This search looks for the pressure at which the mean nearest-neighbour distance of LiBr (rock salt) comes to 2.684 Å, within 0.007 Å. Each run uses r2SCAN in VASP 6.6.1. Only the values 0, 1.5, 3 and 6 GPa can be sampled in the calculations.

The first run, at 0 GPa, gives 2.728 Å.

The value so far is too high. We know that pressure usually brings the atoms closer together. The next run therefore used 3 GPa. It gave 2.653 Å.

The last two runs, joined by a straight line, point to about 1.8 GPa. At 1.5 GPa, the nearest available setting, the result is 2.688 Å.

This value is close enough to the target. The search is complete after three runs.